### Searching crystals that contain lead for a target shear modulus

The candidates are 15 crystals that contain lead, and the target is a shear modulus of 84 GPa, within 4 GPa. Calculations with PBEsol in the unnamed plane-wave code treat them one at a time. Earlier calculations provide the formation energy of all candidates, as summarized below.

```
candidate,structure,formation energy (eV/atom)
CdPb3Te4,Pm-3m,-0.3211
Ba3Zr2PbO9,P-3m1,-2.8510
GePb2C,P-4m2,1.0269
Sr3Cu2PbO6,P-1,-1.8453
CdPbS2,C2/m,-0.5428
Lu2Pb2O7,C2/m,-1.9973
In3Ru2Pb,Fmmm,0.0875
BaTa2Al2Pb3O12,I4mm,-2.4760
RbPbI3,Cmcm,-1.1676
LaAuPb,P6_3mc,-0.7284
ZrTiPb2O6,R3m,-2.4484
SrTi2PbO6,Pmm2,-2.8178
GePb,wurtzite,0.3127
BaTaAlPbO6,F-43m,-2.6992
CoPb2,I4/mcm,0.2642
```

Within crystals that contain lead, those with a higher formation energy have mostly shown a lower shear modulus in earlier results, and the selection follows this rule. For SrTi2PbO6, the first candidate, the result is 72 GPa. Since the result falls short of the target, the next choice is Ba3Zr2PbO9, whose formation energy of −2.8510 eV/atom is lower. It yields 84 GPa. This is the crystal sought, and the search ends.